The strain along [010] under uniaxial stress required for a chosen volume per atom in BaBiO3 (C2/m)

Question: at which strain along [010] under uniaxial stress does the volume per atom of BaBiO3 (C2/m) reach 16.452 Å³, within 0.007 Å³? We answer it with calculations using PET-OMAD-S in UPET 0.3.1. The available settings are -1, -0.5, 0, +0.5 and +1 %. There are no runs at any other setting.

The first calculation, at 0 %, yields 16.413 Å³. Current value: too low. The physics says that stretching a crystal usually gives it more volume, so the next setting is +0.5 %, and it yields 16.449 Å³. This lies within the tolerance of the target, and the search is done.